**Tuning the band gap of ZrHfTiSiO8 (I-4m2) through the biaxial strain in the (110) plane**

The aim is to find the biaxial strain in the (110) plane at which the band gap of ZrHfTiSiO8 (I-4m2) reaches 4.15 eV, within 0.01 eV. Calculations with r2SCAN in Quantum ESPRESSO are used to answer this. The calculations used crystal structures that had been relaxed beforehand with PBE. The choice is limited to -1, 0, +1 and +2 %, because runs were possible only at these settings.

At +2 %, the first calculation gives 4.00 eV. With the first run at the limit of the range and its value too low, only the settings on the far side were left to try. +1 % came next and gave 4.08 eV. A linear estimate based on the last two runs points to about +0.1 %. We therefore run at 0 %, the closest available setting, and obtain 4.15 eV. This is within the tolerance, so the search ended after three runs.

The runs described so far are summarised below in the order in which they were made.

```
strain (%)  band gap (eV)
2                    4.00
1                    4.08
0                    4.15
```